For WS2 (P6_3/mmc), the density is to be brought to 8.254 g/cm³, within 0.030 g/cm³, by varying the biaxial strain in the (0001) plane. Calculations with GFN1-xTB in tblite 0.8.0 supply the values. No setting other than -1.5, 0, +1.5 and +3 % is available for a run.

At 0 %, the starting point, the result is 8.038 g/cm³. The current result is too low, and stretching a crystal usually lowers its density. This points to -1.5 % as the next setting. The run there gives 8.240 g/cm³. This meets the tolerance. The search is complete.